Using PBEsol in VASP 6.6.1, we calculate the change in volume per atom of 10 indium-doped crystals that contain gallium, one at a time, until we find one at 1.102 % within 0.050 %.

From earlier calculations, we already know the distance to the site's neighbours of each candidate. The table below lists these values.

```
candidate   crystal structure                      defect  mean distance to neighbours (Å)
AlGaAsP                  P3m1  In-doped, cell of 32 atoms                             2.54
GaAlAs2                 P-4m2  In-doped, cell of 32 atoms                             2.60
Nb3Ga                   Pm-3n  In-doped, cell of 32 atoms                             2.93
GaAl3N4                  P3m1  In-doped, cell of 32 atoms                             2.08
GaN               zinc blende  In-doped, cell of 32 atoms                             2.11
Ga3Sb2As                 Imm2  In-doped, cell of 30 atoms                             2.72
Li3Ga2Ag3               P-6m2  In-doped, cell of 24 atoms                             2.87
Sc3Al2GaN6                 Cm  In-doped, cell of 24 atoms                             2.14
MgGaNi2               Heusler  In-doped, cell of 32 atoms                             2.55
GaAlN2                     Cm  In-doped, cell of 36 atoms                             2.11
```

We can use what earlier results tell us about indium-doped crystals that contain gallium. In these, the ones with a larger distance to the site's neighbours mostly have a smaller change in volume per atom, and this steers the search.

Our first calculation is for In-doped Ga3Sb2As, with a result of 1.405 %.

We are too high, which points to a crystal with a larger distance to the site's neighbours. With 2.87 Å, In-doped Li3Ga2Ag3 fits, and it gives 2.052 %.

Here the rule of thumb did not hold, since In-doped Li3Ga2Ag3 moved the result away from the target. The distance to the site's neighbours is only part of the picture, and the search continues. We are too high, which points to a crystal with a larger distance to the site's neighbours. With 2.93 Å, In-doped Nb3Ga fits, and it gives 1.127 %.

So this crystal is the one we were searching for, and we can stop here.